## Target Debye temperature: a search among crystals of space group P3m1 that contain chlorine

Among 8 crystals of space group P3m1 that contain chlorine, we want one whose Debye temperature is 189.6 K, within 4.0 K. The Debye temperature is calculated for each candidate in turn, with PET-MAD-S 1.6 in UPET.

Each candidate's mean atomic mass is known beforehand and is listed here.

| candidate | mean atomic mass (u) |
|---|---|
| Cd2AsCl | 84 |
| Cu4BrCl3 | 55 |
| LiCuBrCl | 46 |
| Mg2PCl | 29 |
| CsTiTlCl6 | 66 |
| Na2InBr2Cl | 59 |
| Na2LiBr2Cl | 41 |
| Ca2BiCl | 81 |

Earlier work on crystals of space group P3m1 that contain chlorine gives a useful rule of thumb: higher mean atomic mass, mostly lower Debye temperature. That is what steers the next pick.

1. Starting with CsTiTlCl6, we get a Debye temperature of 139.2 K.
2. Below target, so on to Cu4BrCl3, where the mean atomic mass is lower (55 u). It gives 187.7 K.

This is the crystal we were looking for, so the search stops after two runs.